**Selecting among crystals that contain oxygen by mean nearest-neighbour distance**

The question here is which of 14 crystals that contain oxygen has a mean nearest-neighbour distance of 1.8843 Å, within 0.0100 Å, with the mean nearest-neighbour distance calculated for one candidate at a time at the SevenNet-0+D3(BJ) level in SevenNet 0.13.0.

The following table records the mean atomic mass, already known for every candidate.

```
candidate,structure,mean atomic mass (u)
Si3GeO8,C2/m,23.74
Li4GeS2O2,Cmcm,21.83
La2YAlO6,R-3,48.97
K2GePbO4,C2,52.75
GdAlO3,P3m1,46.45
LiGaO2,Pna2_1,27.17
SrTiO3,Amm2,36.70
KLaZr2O6,Amm2,45.64
ScIn3O6,R3,48.54
CaSn2PbO6,P4/mmm,58.07
AlInCdO4,R3m,45.46
Sc3InO6,Pc,34.57
RbAgO,I4/mmm,69.78
KLaHf2O6,P4/mmm,63.10
```

Earlier results for crystals that contain oxygen show that those with a higher mean atomic mass mostly have a larger mean nearest-neighbour distance, and this trend guided the choice of candidates. The first candidate is KLaHf2O6, whose mean nearest-neighbour distance comes out as 2.2095 Å. Because the last value is too high, LiGaO2 is chosen next for its lower mean atomic mass of 27.17 u, yielding 1.8865 Å. The crystal thus satisfies the requirement, and the search concluded after two runs.